Pressure needed for a given lattice parameter c in OsAsP (Pmn2_1)

Calculations with PBE, run in the unnamed plane-wave code, were used to find the pressure that brings the lattice parameter c of OsAsP (Pmn2_1) to 6.0450 Å, allowing a deviation of 0.0030 Å. Calculations for this entry are available only at 0, 2, 4, 6 and 8 GPa.

A first calculation at 0 GPa returns 6.0893 Å. The value so far is too high, and since pressure usually shortens the lattice parameters, the next setting to try is 4 GPa, which gives 6.0541 Å. That moved toward the target without reaching it. Going further, to 6 GPa, gives 6.0378 Å. No available setting reaches the target of 6.0450 Å within the tolerance. It falls between the results of the neighbours 4 GPa and 6 GPa, of which 6 GPa, with 6.0378 Å, is the closer. Joining the two results with a straight line puts the target at approximately 5.1 GPa.